## Solving for the biaxial strain in the (0001) plane at which MoP (WC type) reaches a target in-plane stress

The question is at which biaxial strain in the (0001) plane the in-plane stress of MoP (WC type) reaches 3.8 GPa. A tolerance of 0.9 GPa is allowed. Calculations with PBE in Quantum ESPRESSO 7.5 answer it. The search is limited to the settings -2.4, -1.2, +1.2 and +2.4 %.

A run at +2.4 % comes first. It returns 8.2 GPa. The value so far is too high. We know that more stretching needs more tensile stress. The next setting is therefore +1.2 %. It gives 4.3 GPa. Target reached: at +1.2 %, the value is 4.3 GPa. The search needed two runs.